A search among crystals of space group Imm2 for a prescribed effective electron mass

Calculations with PBEsol in GPAW 26.7.0 with local orbitals are used to identify which of 8 crystals of space group Imm2 has an effective electron mass of 0.039 mₑ, within 0.004 mₑ. The candidates are treated one at a time.

The table below gives, for each candidate, the band gap from earlier calculations.

```
candidate   band gap (eV)
ZnCd2SeS2            1.05
AlGa2SbAs2           0.43
Zn2CdSeS2            1.19
Al2InSb2As           0.54
Mg2GeH2O5            3.62
Al2InAs3             1.05
MgZn2SeS2            1.98
Al2InSb3             0.83
```

For crystals of space group Imm2, earlier results indicate that the effective electron mass is mostly larger where the band gap is larger. The choice of the next candidate follows this.

1. The first candidate is Mg2GeH2O5, whose effective electron mass comes out as 0.443 mₑ.
2. Since the value is too high, a candidate with a smaller band gap follows, namely AlGa2SbAs2 with 0.43 eV. The calculation gives 0.039 mₑ.

The search is complete, since this crystal meets the target, 0.039 mₑ.